For Li2CuTeS3I (Cm), the biaxial strain in the (010) plane is to be found at which the density comes to 3.668 g/cm³, with a tolerance of 0.008 g/cm³. The runs are done with PBE in Quantum ESPRESSO. Runs may be carried out at -1, 0, +1 and +2 %, and at no other settings.

At -1 %, a value of 3.724 g/cm³ is found in the first run.

Because stretching a crystal usually lowers its density, a value that is too high indicates on which side the next setting should lie. The setting +1 % was taken and yielded 3.612 g/cm³.

A straight line through the last two runs reaches the target at about 0.0 %. The nearest available setting, 0 %, gives 3.667 g/cm³.

The target of 3.668 g/cm³ is reached within the tolerance. No further settings were tried.